Our question is this: which biaxial strain in the (0001) plane brings the mean nearest-neighbour distance of YAlO3 (R-3c) to 1.9866 Å, to within 0.0010 Å? To find out, we run calculations with r2SCAN in VASP 6.6.1. Only the settings 0, +0.75, +1.5 and +2.25 % can be used for the runs, so we have to pick from this list.

The first run, at 0 %, gives 1.9587 Å. Our result is too low, so we need to move the setting. We know that stretching a crystal usually moves its atoms apart. That points us to +0.75 %, which gives 1.9679 Å.

A straight line through the last two runs reaches the target at about +2.27 %. The nearest setting available is +2.25 %, and it gives 1.9868 Å. That is close enough to the target of 1.9866 Å, so the search stops here after three runs.